Which pressure gives FeNi (P4/mmm) a volume per atom of 10.25 Å³, within 0.01 Å³? This is determined with EAM in LAMMPS. The available settings are limited to 0, 2, 4 and 8 GPa.

At 0 GPa the result is 10.32 Å³. The value so far is too high. Since pressure lowers the volume per atom, the next run uses 4 GPa, which gives 10.20 Å³.

A linear estimate through the last two results gives about 2.3 GPa. Nearest available is 2 GPa: 10.26 Å³. The result is within the tolerance, and the search stops.